**Crystals of four elements: selection by minimum direct gap**

Among 8 crystals of four elements, one with a minimum direct gap of 1.593 eV (tolerance 0.050 eV) is sought. Candidates are calculated one by one using HSEsol in VASP. All structures were first relaxed with rVV10 and then used as input. The table below gives the mean atomic mass of every candidate, known in advance.

```
candidate         mean atomic mass (u)
SrAlSiH (P3m1)                   35.92
Ga4TeSeS2 (P3m1)                 68.70
GaInSeS (P-6m2)                  73.89
W3MoSe2S6 (P3m1)                 83.15
BaAlSiH (P3m1)                   48.35
AlB2PN2 (Cm)                     17.93
InB2PN2 (Cm)                     32.57
CaAlSiH (P3m1)                   24.04
```

Earlier results for crystals of four elements show that those with a higher mean atomic mass mostly have a smaller minimum direct gap. This guides the choice of candidates.

Starting with SrAlSiH, the calculated minimum direct gap is 1.700 eV. The result is too high. Ga4TeSeS2, with a higher mean atomic mass (68.70 u), follows and gives 0.991 eV. The last two results, joined by a straight line, point to a mean atomic mass of roughly 40.87 u. Next: BaAlSiH (48.35 u), result 1.622 eV. This crystal meets the target, and no further candidates need to be checked.